To settle which strain along [001] under uniaxial stress yields a density of 9.015 g/cm³ for GePb4C3 (Amm2), within 0.006 g/cm³, a series of PBEsol calculations was run in VASP 6.6.1. Runs are available at -2, -1, 0, +1 and +2 % and at no other settings.

Starting at +1 %, the calculation returns 8.997 g/cm³. It is known that stretching a crystal usually lowers its density. Since the value found so far is too low, the search shifts accordingly to -1 %, where the result is 9.056 g/cm³. A straight line through the last two runs reaches the target at about +0.4 %. The nearest available setting is 0 %, which gives 9.027 g/cm³. Settings 0 % and +1 % sit next to each other in the available range, and the target of 9.015 g/cm³ falls between their results. Neither is close enough to count, however. The best that can be offered is 0 %, which gives 9.027 g/cm³, together with a linear estimate of about +0.4 % for where the target would be reached.